Target: an electron affinity of 3.259 eV, within 0.040 eV, among 11 films that contain tellurium. Each candidate is calculated with HSE06 in VASP 6.6.1, one after the other. These calculations start from structures relaxed with another method, r2SCAN.

The following table lists the band gap for each candidate, taken from earlier calculations.

```
candidate,crystal structure,film,band gap (eV)
SnPbTeSe(100),P4/nmm,8.8 Å,1.0
Pb3TeSe2(010),C2/c,19.8 Å,0.8
Sc2Ge2Te4Se(010),Cm,11.5 Å,1.8
HgCdTe2(11-20),P3m1,11.5 Å,1.6
Hg5TeSe4(100),I-4m2,8.8 Å,1.2
SnPbTe2(110),P4/mmm,12.7 Å,1.1
Cd2TeSe(100),P4/nmm,8.3 Å,1.7
Mg2Zn2CdTe5(010),Imm2,8.9 Å,2.7
ZnCd2Hg3Te3S3(010),Cm,19.5 Å,0.9
SnTe(110),rock salt,9.1 Å,1.0
Sn3Te2Se(11-20),P-3m1,8.7 Å,1.1
```

Earlier results for films that contain tellurium show that those with a larger band gap mostly have a smaller electron affinity. The search uses this to choose the next candidate.

The first candidate is SnTe(110), with an electron affinity of 3.772 eV.

Since the value is above the target, a crystal with a larger band gap is chosen next. This is Cd2TeSe(100), at 1.7 eV, and it gives 3.619 eV.

The result is too high, so the next candidate has a larger band gap: Sc2Ge2Te4Se(010), with 1.8 eV. It gives 3.547 eV.

With the value too high, Mg2Zn2CdTe5(010) follows, with a larger band gap of 2.7 eV. It yields 3.244 eV.

The result is close enough to the target, and the search stops at this crystal.